## Crystals of four elements: screening by effective hole mass

Search among 13 crystals of four elements for an effective hole mass of 0.339 mₑ, tolerance 0.040 mₑ. Each candidate run separately with PBE+D3(BJ) in VASP. The table lists the minimum direct gap for each candidate. These values come from earlier calculations.

```
candidate,structure,minimum direct gap (eV)
In6TeSe2S3,Cm,0.4
Mo4TeSeS6,Pm,1.1
Y2Bi2Te3Se3,Cm,0.9
GaIn3Te2S2,P3m1,0.4
ZrSb2H2O6,P-3m1,3.1
Si3Ge3As2P4,Cm,0.5
Ga2InBN4,Cm,1.1
ZrTiN2Cl2,P2/m,1.6
W3MoTe2Se6,Pm,0.9
ScPTe2S2,C2,0.3
GaInSeS,P6_3mc,0.6
Al2B4PN5,Amm2,1.0
LiSe2ClO2,Imm2,0.8
```

Among crystals of four elements, earlier results link a larger minimum direct gap to a larger effective hole mass in most cases. The choice follows this.

Mo4TeSeS6 first. Result: 0.873 mₑ.

Too high. Next comes Si3Ge3As2P4, whose minimum direct gap is smaller at 0.5 eV. Its result is 0.316 mₑ.

This is the one. We stop here.